Here I look among 11 crystals of four elements for one with a density of 5.83 g/cm³ within 0.20 g/cm³, calculating each candidate in turn with r2SCAN in VASP 6.6.1. I use the known mean atomic mass of the candidates, given in the following table.

\begin{tabular}{lr}
\hline
candidate & mean atomic mass (u) \\
\hline
Al2Ga2SbAs3 (Amm2) & 67.49 \\
Ba2SrTi3O9 (P4/mmm) & 43.32 \\
GaAuIN (R3m) & 101.90 \\
Zr2TiSnO8 (C222) & 39.75 \\
HfNbPb2O6 (P4/mmm) & 78.18 \\
IrPbAsP (P3m1) & 126.33 \\
Ba2NbBiO6 (Amm2) & 67.25 \\
HfTaAlC (P-3m1) & 99.61 \\
Ge5Te3SeS (Cm) & 85.70 \\
Al2In2AsN3 (P3m1) & 50.07 \\
Sr2YSbO6 (Fm-3m) & 48.19 \\
\hline
\end{tabular}

Among crystals of four elements, a higher mean atomic mass has mostly gone with a higher density in earlier results, and this guides my choice. My first choice is HfNbPb2O6, which gives 9.48 g/cm³. The value is too high, so the next candidate is Ba2SrTi3O9, with a lower mean atomic mass of 43.32 u. It yields 5.75 g/cm³. That is within tolerance: 5.75 g/cm³ for Ba2SrTi3O9. I made two runs to get here.